Aim: find the biaxial strain in the (001) plane at which WMoO6 (P4mm) has a mean nearest-neighbour distance of 1.801 Å, within 0.001 Å. Calculations with PBE in VASP. Runs can be set up at -2.4, -1.6, -0.8 and 0 %. Intermediate settings are not possible.

Initial setting 0 %. Result: 1.821 Å.

The value is too high. Stretching a crystal usually moves its atoms apart, so the search moves to -0.8 %, which gives 1.814 Å.

From a linear estimate through the last two points, the target lies at about -2.29 %. The nearest setting available is -2.4 %, which gives 1.801 Å.

The target was 1.801 Å, and this result is within tolerance. Done.

Below is a list of each run from first to last.

```
strain (%)  mean nearest-neighbour distance (Å)
0                                         1.821
-0.8                                      1.814
-2.4                                      1.801
```